Using UPET 0.3.1 at the PET-OMat-S level, I search 14 crystals of three elements for an elastic constant C44 of 52 GPa, with a tolerance of 5 GPa, calculating one candidate at a time.

The mean nearest-neighbour distance of each candidate is known from earlier calculations and is listed in the table below.

| candidate | structure | mean nearest-neighbour distance (Å) |
|---|---|---|
| Fe5Co3Ni2 | P4/mmm | 2.460 |
| MgGeN2 | I-42d | 1.942 |
| Sc3Ga5N8 | P3m1 | 1.996 |
| AlNi2Mo | Heusler | 2.557 |
| MnFe3Pt4 | I4/mmm | 2.698 |
| Ca2ZnP2 | I4/mmm | 2.480 |
| Lu3TlC | Pm-3m | 2.587 |
| YAuS2 | P3m1 | 2.572 |
| TaSbS8 | P422 | 2.242 |
| TaMo5N6 | P-6m2 | 2.189 |
| B4PN3 | P3m1 | 1.617 |
| LiMgSb | P6_3mc | 2.856 |
| GdHf2Ge2 | I4/mmm | 2.762 |
| CoAuSn2 | R3 | 2.625 |

I guide the selection by a trend seen in earlier results for crystals of three elements: a larger mean nearest-neighbour distance mostly comes with a lower elastic constant C44.

1. The first candidate is Lu3TlC, for which I obtain 70 GPa.
2. The value lies above the target, so I select MnFe3Pt4, with a larger mean nearest-neighbour distance of 2.698 Å. I find 100 GPa.
3. MnFe3Pt4 does not follow the rule of thumb, indicating that factors other than the mean nearest-neighbour distance also count. With the result above the target, I move to LiMgSb, whose mean nearest-neighbour distance of 2.856 Å is larger. The calculation gives 13 GPa.
4. A linear estimate from the last two points gives a mean nearest-neighbour distance of about 2.785 Å. I therefore calculate GdHf2Ge2, with 2.762 Å the closest remaining, and get 50 GPa.

This crystal matches the target of 52 GPa within the tolerance, so it is the one I was looking for. The search took four runs.